Finding the strain along [001] under uniaxial stress that gives Na2Se (antifluorite) the wanted mean nearest-neighbour distance

This entry searches for the strain along [001] under uniaxial stress at which the mean nearest-neighbour distance of Na2Se (antifluorite) is 2.951 Å, allowing 0.001 Å. PBE calculations in VASP supply the values. The setup allows runs at -2, -1, 0, +1 and +2 %, with no settings in between or beyond these.

The run at -1 % comes out at 2.956 Å.

The value so far is too high. Since stretching a crystal usually moves its atoms apart, the next run moves to -2 %, which gives 2.951 Å.

That is close enough to the target of 2.951 Å, and the search stops after two runs.